### The density of WN (WC type) as a function of strain along [1-100] under uniaxial stress

Problem: determine the strain along [1-100] under uniaxial stress that gives WN (WC type) a density of 16.001 g/cm³ ± 0.010 g/cm³. Method: PBEsol, as run in SIESTA 5.4.2. Calculations are available only at the following settings: 0, +1.2, +2.4 and +3.6 %.

We begin at +1.2 %, which yields 16.105 g/cm³. The value so far is too high. Since stretching a crystal usually lowers its density, the next setting is +3.6 %, which gives 15.911 g/cm³. A straight line through the last two points puts the target near +2.5 %. We run at +2.4 %, the nearest available setting, and obtain 16.008 g/cm³. This meets the target of 16.001 g/cm³ within the tolerance. The search is complete.